Let's find which biaxial strain in the (001) plane brings the volume per atom of Al3In2CuO8 (Cm) to 11.540 Å³, within 0.010 Å³. The calculations use MACE-MPA-0 in MACE. The set of possible runs is limited to -0.8, 0, +0.8 and +1.6 %.

The first run, at 0 %, gives 11.366 Å³.

The current value is too low. It is known that stretching a crystal usually gives it more volume. Following that, the next setting is +1.6 %, with a result of 11.537 Å³. This result is within the tolerance, which ends the search.